Which of 16 crystals that contain zirconium has a band gap of 2.043 eV, within 0.100 eV? We calculate the band gap with PBE in Quantum ESPRESSO, one candidate after another. Previous calculations already determine the formation energy for every candidate, which the table summarises.

```json
[
  {"candidate": "Zr2SiPbO8 (I-4)", "formation energy (eV/atom)": -2.5376},
  {"candidate": "ZrHfSi2 (P2_1/m)", "formation energy (eV/atom)": -0.8748},
  {"candidate": "Zr6TiGeO16 (C2)", "formation energy (eV/atom)": -3.1439},
  {"candidate": "ZrVN2 (P-6m2)", "formation energy (eV/atom)": -1.2220},
  {"candidate": "ZrSi2N4 (Pm)", "formation energy (eV/atom)": -0.9998},
  {"candidate": "Zr3HfN4 (Cmmm)", "formation energy (eV/atom)": -1.7574},
  {"candidate": "ZrTa2Nb2WN6 (P-6)", "formation energy (eV/atom)": -1.1033},
  {"candidate": "SrCaZrTiO6 (P4/n)", "formation energy (eV/atom)": -3.1942},
  {"candidate": "ZrRu2N3 (I4/mmm)", "formation energy (eV/atom)": -0.1040},
  {"candidate": "ZrHf2TiO8 (P-42m)", "formation energy (eV/atom)": -3.3538},
  {"candidate": "Zr2NiPt (P2_1/m)", "formation energy (eV/atom)": -0.7625},
  {"candidate": "ZrSiGeO6 (P2)", "formation energy (eV/atom)": -2.5205},
  {"candidate": "Zr3Sn3N8 (P-6)", "formation energy (eV/atom)": -0.5241},
  {"candidate": "ZrGe2Sn (P-4m2)", "formation energy (eV/atom)": 0.2401},
  {"candidate": "Zr2NiPtGe2 (P-4m2)", "formation energy (eV/atom)": -0.8787},
  {"candidate": "Zr3HfO8 (Pmmm)", "formation energy (eV/atom)": -3.3832}
]
```

Among crystals that contain zirconium, a higher formation energy mostly goes with a smaller band gap, according to earlier results. The search uses this to pick the next candidate. The search starts at Zr3HfN4, whose band gap is 0.000 eV. The value falls short of the target, so we move to ZrHf2TiO8, whose formation energy of −3.3538 eV/atom is lower. It gives 3.412 eV. A straight line through the last two results crosses the target at a formation energy near −2.7133 eV/atom. We therefore calculate Zr2SiPbO8, whose formation energy of −2.5376 eV/atom is closest, and get 2.001 eV. This crystal is the one the search looks for, so it ends here.